Among 12 crystals that contain gallium, we searched for one with an elastic constant C33 of 126 GPa to within 10 GPa. Each candidate was calculated in turn with PBEsol as implemented in Quantum ESPRESSO 7.5.

The formation energy of each candidate is known from earlier calculations and is listed below.

| candidate | structure | formation energy (eV/atom) |
|---|---|---|
| GaB2P3 | P3m1 | −0.20 |
| Y3GaN4 | R-3m | −1.39 |
| AlGa2SbP2 | P3m1 | −0.28 |
| AlGa2P3 | I-4m2 | −0.46 |
| Ga2O3 | R-3c | −1.93 |
| Sc3Al3Ga2Pt | P-62m | −0.88 |
| Ga2InSb3 | I-4m2 | −0.09 |
| Al5GaN6 | P31m | −1.35 |
| Ga2CdSe4 | I-4 | −0.59 |
| YAlGa2N4 | P-42m | −0.91 |
| CaGaSiH | P3m1 | −0.43 |
| MgGa2GeN4 | I-4 | −0.63 |

The search is guided by a trend seen in earlier results for crystals that contain gallium. In these, a higher formation energy is mostly accompanied by a lower elastic constant C33. For the first candidate, Y3GaN4, the elastic constant C33 came out as 332 GPa. To lower the result, the next candidate needed a higher formation energy. CaGaSiH, with −0.43 eV/atom, gave 70 GPa. A straight line through the last two results puts the target at a formation energy of about −0.64 eV/atom. Of the remaining candidates, MgGa2GeN4 comes nearest, at −0.63 eV/atom, and it gave 252 GPa. The last two results define a straight line that reaches the target at a formation energy of about −0.49 eV/atom. The nearest remaining candidate, AlGa2P3 with −0.46 eV/atom, gave 132 GPa. It is therefore the crystal that was looked for. The search required four runs.